Which of 10 films with (110) faces has a surface energy of 0.93 J/m², within 0.03 J/m², was determined by calculating the surface energy of the candidates one by one with Stillinger-Weber in LAMMPS 22 Jul 2025. The following table lists the candidates together with their mean nearest-neighbour distance, taken from earlier calculations.

\begin{tabular}{lrrr}
\hline
candidate & crystal structure & film & mean nearest-neighbour distance (Å) \\
\hline
ZnSe(110) & zinc blende & 14.2 Å & 2.45 \\
ZnS(110) & zinc blende & 9.5 Å & 2.34 \\
HgSe(110) & zinc blende & 17.4 Å & 2.63 \\
CdTe(110) & zinc blende & 7.0 Å & 2.82 \\
Zn2CdS3(110) & Cmc2\_1 & 5.8 Å & 2.38 \\
HgS(110) & zinc blende & 6.3 Å & 2.54 \\
GaN(110) & zinc blende & 11.0 Å & 1.95 \\
Cd3SeS2(110) & Cmc2\_1 & 6.3 Å & 2.54 \\
CdS(110) & zinc blende & 16.5 Å & 2.53 \\
CdZnS2(110) & I-42d & 7.9 Å & 2.40 \\
\hline
\end{tabular}

The choice of the next candidate was based on earlier results for films with (110) faces, according to which a larger mean nearest-neighbour distance is mostly accompanied by a lower surface energy.

For CdTe(110), the first candidate, the surface energy was calculated as 0.55 J/m².

Since the value fell short of the target, HgSe(110), with a smaller mean nearest-neighbour distance of 2.63 Å, was calculated next, yielding 0.53 J/m².

The result for HgSe(110) moved away from the target, contrary to the rule of thumb, which indicates that the mean nearest-neighbour distance is not the only factor. The search was nevertheless continued. A crystal with a smaller mean nearest-neighbour distance was required, since the result was too low. For ZnSe(110), with 2.45 Å, the calculation yielded 0.95 J/m².

Since this result lies within the tolerance, the search was concluded with this crystal.